The study seeks the biaxial strain in the (11-20) plane at which TiNbCrN3 (P3m1) has a density of 7.003 g/cm³, within 0.020 g/cm³. We run PBEsol in VASP to find it. Runs are available at -2, -1, 0, +1 and +2 % and at no other setting.

The search begins at 0 %, which gives 6.898 g/cm³. It is known that stretching a crystal usually lowers its density. As the present result is too low, the search continues with -2 % and finds 7.078 g/cm³. Drawing a straight line through the last two results places the target near -1.2 %. We take -1 %, the nearest setting we can use, and obtain 6.989 g/cm³. This falls inside the tolerance, and no further run is needed.